## Searching crystals of space group R-3 for a target minimum optical phonon frequency

Among 12 crystals of space group R-3, we look for a minimum optical phonon frequency of 90 cm⁻¹, with a tolerance of 2 cm⁻¹. The minimum optical phonon frequency is calculated with rVV10 in the unnamed code, one crystal after another. For each candidate the volume per atom is already known from earlier calculations:

```
candidate,volume per atom (Å³)
Cu2SnCl6,23.38
Au2ReCl6,23.60
La2MnCdO6,13.35
Li2ReCl6,21.38
ZrCu2Cl6,23.21
CrI3,34.18
FeBr3,27.06
Ag2ReCl6,23.34
CrCl3,22.19
CrBr3,26.76
Cu2GeCl6,21.98
SiBiTe3,34.32
```

The choice is guided by a trend seen in earlier results for crystals of space group R-3: a larger volume per atom mostly means a lower minimum optical phonon frequency. We start with Li2ReCl6, which gives 82 cm⁻¹. The result is below the target. Next is La2MnCdO6, with a smaller volume per atom of 13.35 Å³, which gives 89 cm⁻¹. This crystal meets the target of 90 cm⁻¹, so the search stops after two runs.